# A crystal with the target ionisation energy among films that contain oxygen

Among 13 films that contain oxygen, I searched for one with an ionisation energy of 6.75 eV, to within 0.09 eV, calculating candidates one by one with optB88-vdW in CP2K 2026.2. The geometries come from an earlier relaxation with PBEsol. The band gap of each candidate is known from earlier calculations:

| candidate | crystal structure | film | band gap (eV) |
|---|---|---|---|
| TaAlTeO3(001) | – | 10 Å, Te at the surface | 0.202 |
| ZrTiO4(100) | Pmn2_1 | 7.8 Å | 3.877 |
| Bi2O3(001) | P-42_1c | 5.5 Å | 2.442 |
| Hf3Se2O4(100) | – | 8 Å, Se at the surface | 0.865 |
| HfTeO(11-20) | P3m1 | 7.1 Å | 1.524 |
| Li2CO3(001) | C2/c | 11.2 Å | 5.138 |
| HfTiO4(010) | P2_1/m | 3.8 Å | 4.121 |
| Rh2O3(0001) | R-3c | 9.2 Å | 0.499 |
| HfO2(100) | – | 8 Å, O at the surface | 4.131 |
| Al2Si2O7(001) | C2/c | 13.2 Å | 4.877 |
| MgZn3O4(010) | Cm | 8.1 Å | 1.739 |
| TaAlO4(001) | – | 10 Å, O at the surface | 3.080 |
| TiGeO4(001) | P2_1/c | 9.8 Å | 2.000 |

Among films that contain oxygen, a larger band gap has mostly gone with a higher ionisation energy in earlier results, so I let that guide which candidate to try.

The first run, on MgZn3O4(010), gives 6.16 eV. That is too low, so I take a crystal with a larger band gap: TaAlO4(001), with 3.080 eV. It gives 7.07 eV. Drawing a straight line through the two most recent results, the target corresponds to a band gap of roughly 2.608 eV. Of the candidates left, Bi2O3(001) (2.442 eV) is nearest, and its result is 6.73 eV. I stopped here, since this crystal fits the target of 6.75 eV.